Finding the pressure that gives NaCl (rock salt) a chosen volume per atom

Using VASP with SCAN, runs at several values of the pressure are made until the volume per atom of NaCl (rock salt) is within 0.2 Å³ of 20.2 Å³. Runs are available only at the following settings: 0, 2, 4, 6 and 8 GPa.

At 0 GPa, the starting point, the result is 21.5 Å³. Going to 4 GPa is the natural next step, because the value is too high and pressure lowers the volume per atom. The run at 4 GPa gives 19.2 Å³.

From a straight line through the two latest results, the target should be reached at roughly 2.3 GPa. At 2 GPa, the nearest setting available, the result is 20.3 Å³. That is within the tolerance, so the search ends here.